To find which of 12 crystals that contain molybdenum has a Debye temperature of 381.07 K within 10.00 K, I calculated the Debye temperature for one candidate at a time with r2SCAN in the unnamed code. The mean atomic mass of each candidate, known in advance, is listed here.

```
candidate           mean atomic mass (u)
WMo2Si6 (C222)                      60.5
MoSiAs (P4/nmm)                     66.3
TiNbMo2 (P2/m)                      83.2
NbMoN2 (Imm2)                       54.2
TaRuWMo (F-43m)                    140.5
ZrMoN (P3m1)                        67.1
TaVMoP3 (P3m1)                      70.1
Mo2SbAs (P-6m2)                     97.1
Pd3Mo (I4/mmm)                     103.8
Al5RhMo2 (P4/mmm)                   53.7
Rh3Mo (Cu3Au type)                 101.2
AgMo3 (Cu3Au type)                  98.9
```

What helps in picking candidates is that, for crystals that contain molybdenum, earlier results mostly pair a higher mean atomic mass with a lower Debye temperature.

The first candidate is AgMo3, and its Debye temperature comes out at 398.45 K.

Too high. A higher mean atomic mass should help, so Pd3Mo is next, with a mean atomic mass of 103.8 u, and it gives 387.93 K.

So this crystal is the one, found after two runs.